## Finding the strain along [100] under uniaxial stress that gives Co2SiGe (P2_1) a chosen density

Our target is a density of 8.127 g/cm³ for Co2SiGe (P2_1), with a tolerance of 0.005 g/cm³. The setting we vary is the strain along [100] under uniaxial stress, and each run uses PBEsol in VASP 6.6.1. Only the settings -1.5, -0.75, 0, +0.75 and +1.5 % can be used for runs.

At 0 %, the first calculation gives 8.079 g/cm³. So far the result is too low, and stretching a crystal usually lowers its density. The search therefore moves to -0.75 %, on the side that corrects this, and obtains 8.102 g/cm³.

From a straight line through the last two points, the target should lie near -1.57 %. The nearest setting we can use is -1.5 %, and it gives 8.125 g/cm³. This meets the target within the tolerance, and the search is complete after three runs.